This search asks at which strain along [11-20] under uniaxial stress the density of HgS (wurtzite) reaches 7.18 g/cm³, within 0.01 g/cm³. PBE calculations in Quantum ESPRESSO answer it. For this question, the data set offers runs at -3.6, -2.4, -1.2 and 0 % and nowhere else.

The first run, at 0 %, gives 7.15 g/cm³. The current value is too low, and stretching a crystal usually lowers its density. The search therefore continues with -2.4 %, where it finds 7.21 g/cm³. Drawing a straight line through the last two results, we expect the target at about -1.2 %. The run at -1.2 %, the nearest option, yields 7.18 g/cm³. With this result inside the tolerance, the search is complete.